**The biaxial strain in the (0001) plane at which WMoS4 (P-6m2) reaches the effective hole mass I was after**

For WMoS4 (P-6m2), I searched for the biaxial strain in the (0001) plane that sets its effective hole mass to 0.667 mₑ, within 0.005 mₑ, using rev-vdW-DF2 in VASP. Only the following settings could be computed: -0.8, 0, +0.8 and +1.6 %.

The first calculation, at 0 %, comes out at 0.730 mₑ. Too high, but a single run does not show which way the value moves. A second run at −0.8 % gives 0.776 mₑ. Fitting a straight line to the last two runs points to about +1.10 %. The nearest setting, +0.8 %, gives 0.694 mₑ. By a straight line through the last two points, the target should lie around +1.33 %. At +1.6 %, the nearest setting, the result is 0.670 mₑ. That meets the target: at +1.6 %, the value is 0.670 mₑ, after four runs in total.

For completeness, here are all the runs described above, in the order I made them.

```
strain (%)	hole mass (mₑ)
0	0.730
-0.8	0.776
0.8	0.694
1.6	0.670
```